The question here is at which pressure the density of Ba2CdGeO5 (Pmm2) reaches 5.92 g/cm³, within 0.04 g/cm³. We answer it with MACE-MPA-0 calculations in MACE. The available settings are limited to 0, 3, 6 and 12 GPa.

We start at 0 GPa and get 5.67 g/cm³. Our current value is too low, and pressure raises the density. The search therefore moves to 3 GPa, which gives 5.90 g/cm³. The result is close enough to the target, so we are done after two runs.